## Searching crystals of space group Pnma for a target volume per atom

I ask which of 12 crystals of space group Pnma has a volume per atom of 29.09 Å³, within 0.90 Å³, and calculate the volume per atom one candidate at a time with PET-OMat-S in UPET. The following table lists the mean atomic mass of all candidates, which is known beforehand.

```
candidate	mean atomic mass (u)
Ni3Sn2	83
Ca2Sn	66
SnS	75
Ca2Ge	51
Ca2Pb	96
CsGeBr3	89
AgBiS	116
PdSi	67
LaGe	106
YCoO3	39
FeAs	65
BaPb2	184
```

I guide the selection by a trend seen in earlier results for crystals of space group Pnma: a higher mean atomic mass mostly comes with a larger volume per atom. A first calculation for BaPb2 yields 39.53 Å³. The result exceeds the target. I therefore choose AgBiS, whose mean atomic mass is lower at 116 u, and obtain 29.02 Å³. I therefore take this crystal as the one I was looking for, since its result meets the target within the tolerance. In total I made two runs.